r2SCAN calculations in VASP are run one candidate at a time to find which of 10 films with (10-11) faces has an ionisation energy of 4.474 eV, within 0.200 eV. The crystal structures had been relaxed with PBE before these calculations.

The table below lists the band gap of each candidate, taken from earlier calculations.

<table>
<tr><th>candidate</th><th>crystal structure</th><th>film</th><th>band gap (eV)</th></tr>
<tr><td>Li2HfN2(10-11)</td><td>P-3m1</td><td>10.0 Å</td><td>1.468</td></tr>
<tr><td>BaCd2As2(10-11)</td><td>P-3m1</td><td>10.6 Å</td><td>0.996</td></tr>
<tr><td>In2S3(10-11)</td><td>R-3c</td><td>8.2 Å</td><td>1.825</td></tr>
<tr><td>Rb2O(10-11)</td><td>R-3m</td><td>18.2 Å</td><td>0.483</td></tr>
<tr><td>Lu2O3(10-11)</td><td>P-3m1</td><td>10.9 Å</td><td>0.210</td></tr>
<tr><td>K3P(10-11)</td><td>P6_3/mmc</td><td>8.9 Å</td><td>0.182</td></tr>
<tr><td>MgSiO3(10-11)</td><td>R-3</td><td>8.0 Å</td><td>3.795</td></tr>
<tr><td>GeO2(10-11)</td><td>P3_221</td><td>10.5 Å</td><td>1.398</td></tr>
<tr><td>C(10-11)</td><td>P6_3/mmc</td><td>16.4 Å, H-capped</td><td>2.528</td></tr>
<tr><td>CaZn2Sb2(10-11)</td><td>P-3m1</td><td>3.5 Å</td><td>1.019</td></tr>
</table>

Among films with (10-11) faces, a larger band gap has mostly gone with a higher ionisation energy in earlier results. The search uses this as a guide.

1. Starting with Rb2O(10-11), the ionisation energy comes out as 1.610 eV.
2. Since the result is too low, In2S3(10-11) is chosen for its larger band gap (1.825 eV). It gives 7.057 eV.
3. Using a straight line through the last two results, the target band gap is about 1.189 eV. Among the remaining candidates CaZn2Sb2(10-11) is closest, at 1.019 eV, and yields 4.468 eV.

That value lies within the tolerance, and the search among crystals ends here after three runs.